The question is at which strain along [100] under uniaxial stress the uniaxial stress of Ba2CaHf3O9 (Amm2) reaches 6.2 GPa, within 0.7 GPa. Calculations with PET-OMAD-S in UPET 0.3.1 answer it. Runs are possible only at the following settings: -2.4, -1.2, +1.2 and +2.4 %.

The search starts at +1.2 %. The result is 3.3 GPa. The last result was too low. It follows from physics that more stretching needs more tensile stress. The search accordingly proceeds to +2.4 %. The run gives 6.3 GPa. The condition is fulfilled. No further runs are needed.